**Identification of a crystal with a specified lattice parameter c among crystals of space group Cc**

r2SCAN+D3(BJ) calculations in the unnamed plane-wave code are used to identify, among 8 crystals of space group Cc, a crystal whose lattice parameter c equals 6.7099 Å within 0.0500 Å. One candidate is calculated at a time.

The table below lists the previously known mean atomic mass of each candidate.

```json
[
  {"candidate": "InCuSeS", "mean atomic mass (u)": 72.35},
  {"candidate": "AlGaInN3", "mean atomic mass (u)": 42.26},
  {"candidate": "AgHgAsS3", "mean atomic mass (u)": 79.93},
  {"candidate": "GaCdCuS3", "mean atomic mass (u)": 56.98},
  {"candidate": "ZnSnAsP", "mean atomic mass (u)": 72.50},
  {"candidate": "GaIn2AsP2", "mean atomic mass (u)": 72.71},
  {"candidate": "AgHgAsTe3", "mean atomic mass (u)": 127.70},
  {"candidate": "AgHgAsO3", "mean atomic mass (u)": 71.90}
]
```

Among crystals of space group Cc, a larger lattice parameter c has mostly been found together with a higher mean atomic mass in earlier work. The selection is guided accordingly. The search begins with AgHgAsTe3, for which a lattice parameter c of 8.3912 Å is calculated. Since this result is too high, a crystal with a lower mean atomic mass is selected next: AgHgAsS3, with 79.93 u, which gives 7.7478 Å. The result lies above the target, and the next candidate is therefore AlGaInN3, whose mean atomic mass is lower at 42.26 u. A value of 5.2519 Å is obtained. Taking a straight line through the preceding two results, a mean atomic mass near 64.27 u is predicted. Among the remaining crystals, GaCdCuS3 (56.98 u) is nearest and yields 6.7095 Å. This crystal is therefore the one sought, and the search was ended after four runs.